**Reaching a target volume per atom in Li (bcc) by varying the uniaxial strain along y**

Which uniaxial strain along y gives Li (bcc) a volume per atom of 20.87 Å³, within 0.06 Å³? We find out by calculation with r2SCAN in the unnamed code. Only the settings -5.68, -0.74, 0 and +0.69 % are open to us.

At 0 %, the first run yields 21.03 Å³. At this point the value is too high. A known fact helps here: stretching a crystal usually gives it more volume. It points the search toward -5.68 %. The value for -5.68 % is 19.83 Å³. Fitting a straight line to the last two runs gives about -0.76 %. So the next run is at -0.74 %. It gives 20.87 Å³. The result is close enough to 20.87 Å³. The search is complete after three runs.